**Matching a wanted density of states near the Fermi level within films with (010) faces**

Which of 9 films with (010) faces has a density of states near the Fermi level of 1.256 states/eV per atom, within 0.030 states/eV per atom? The density of states near the Fermi level is calculated with PBE in VASP 6.6.1, one candidate at a time. The following table lists the mean nearest-neighbour distance of the candidates. All values come from earlier calculations.

```
candidate,crystal structure,film,mean nearest-neighbour distance (Å)
Ta2NbCN2(010),Amm2,9.2 Å,2.0585
LaTiSi2(010),Pmc2_1,18.9 Å,2.6148
HfTiSi2(010),Pmc2_1,15.4 Å,2.5222
ZrTaMo(010),Cmmm,20.8 Å,2.7045
Al2Ni(010),P2_1/m,7.0 Å,2.3876
CoNi3Pd2(010),Amm2,7.5 Å,2.4400
TiMoP2(010),Imm2,9.9 Å,2.4308
ZrHfWN3(010),Imm2,4.5 Å,2.1683
WSiGe(010),Cmcm,12.1 Å,2.6061
```

Earlier results for films with (010) faces show that those with a larger mean nearest-neighbour distance mostly have a higher density of states near the Fermi level. This guides the choice of candidate.

Ta2NbCN2(010) is calculated first. It gives 0.490 states/eV per atom.

The value falls short of the target. A larger mean nearest-neighbour distance is called for. TiMoP2(010) has 2.4308 Å and gives 0.529 states/eV per atom.

This lies below the target. We therefore try LaTiSi2(010), whose mean nearest-neighbour distance is larger, at 2.6148 Å. Its result is 0.845 states/eV per atom.

Too low. The next candidate should have a larger mean nearest-neighbour distance. ZrTaMo(010), at 2.7045 Å, gives 1.269 states/eV per atom.

This meets the target of 1.256 states/eV per atom, so the search ends here.